To find out at which biaxial strain in the (001) plane the band gap of BaZrO3 (cubic perovskite) equals 4.568 eV to within 0.020 eV, a series of G0W0@PBE calculations was run in VASP. For the structures, I used geometries that had been relaxed earlier with PBE. Only the settings 0, +1.5, +3 and +4.5 % were available for the runs.

Starting at +1.5 %, the calculation returns 4.428 eV. This is too low, and one run alone does not show which way to go, so a second run was made at +3 %, which gives 4.292 eV.

According to a straight line through the last two points, the target lies at about 0.0 %. The nearest setting that can be used is 0 %, which gives 4.580 eV. Since this result lies within the tolerance, the search was complete after three runs.